The target is a minimum direct gap of 2.855 eV, with a tolerance of 0.100 eV. There are 11 crystals that contain bromine to choose from. We calculate them one at a time, with LDA (VWN) in FLEUR. The structures used here were not relaxed with the same method. They were relaxed beforehand with PBE.

Here are the candidates with their mean atomic mass. These values are known in advance.

```
candidate         structure  mean atomic mass (u)
NaBr              rock salt                    51
CsSnBr3    cubic perovskite                    98
CsPbBr3    cubic perovskite                   116
K3BrCl2               P-3m1                    45
SrMgBr4                R-3m                    72
CsBr              CsCl type                   106
KHgBr3                  R3c                    96
CsCaBr3            P6_3/mmc                    83
CsCdBr3            P6_3/mmc                    97
CsGeI2Br               Pmmm                   108
KAgIBr                  R3m                    88
```

We can use earlier results for crystals that contain bromine. In these, a higher mean atomic mass usually comes with a smaller minimum direct gap. So the mean atomic mass helps us choose.

The search starts at KHgBr3. There the minimum direct gap is 0.322 eV. The result is below what we want. We turn to NaBr, which has a lower mean atomic mass of 51 u. Its calculation gives 3.704 eV. The result is above what we want. We turn to SrMgBr4, which has a higher mean atomic mass of 72 u. Its calculation gives 2.876 eV. This is the crystal we were looking for. The search stops here.